Finding a target band gap among crystals of space group I4mm

Among 12 crystals of space group I4mm, we look for a band gap of 3.47 eV, within 0.10 eV. Calculations with HSEsol in VASP test the candidates one after another. Structure relaxation was done separately, with r2SCAN.

Each candidate comes with a known mean atomic mass:

| candidate | mean atomic mass (u) |
|---|---|
| Cs2PtClF5 | 65.70 |
| Hg4PbSe2S3 | 126.37 |
| Pb5Te2SeS2 | 143.43 |
| Cs2PtCl5F | 73.02 |
| Sn4PbTe3S2 | 112.90 |
| GeSn4Te3S2 | 99.44 |
| CdSn4Te3S2 | 103.42 |
| Ge4SnTe2Se3 | 90.13 |
| Cs2SnBr5Cl | 91.06 |
| TiSnPb2O6 | 67.70 |
| Cd4PbSe2S3 | 91.10 |
| YSc2In2N5 | 47.85 |

The choice is guided by earlier results. In crystals of space group I4mm, a higher mean atomic mass mostly comes with a smaller band gap.

1. Candidate one is Sn4PbTe3S2. Its calculated band gap is 0.29 eV.
2. Below target, so the search turns to a lower mean atomic mass. TiSnPb2O6 has 67.70 u and gives 3.51 eV.

It meets the tolerance. This crystal is the answer, found after two runs.